Target: a density of states near the Fermi level of 0.44 states/eV per atom for Sr2MoO4 (I4/mmm), with a tolerance of 0.01 states/eV per atom. The setting to vary is the biaxial strain in the (001) plane, and the calculations use PBEsol in Quantum ESPRESSO 7.5. Only the settings -3, -1.5, 0, +1.5 and +3 % are available, so the search is limited to these values.

The first run, at -1.5 %, gives 0.29 states/eV per atom. Too low so far. To learn which way to move, we add a run at +1.5 %, which gives 0.44 states/eV per atom. This meets the target of 0.44 states/eV per atom within the tolerance. The search is complete.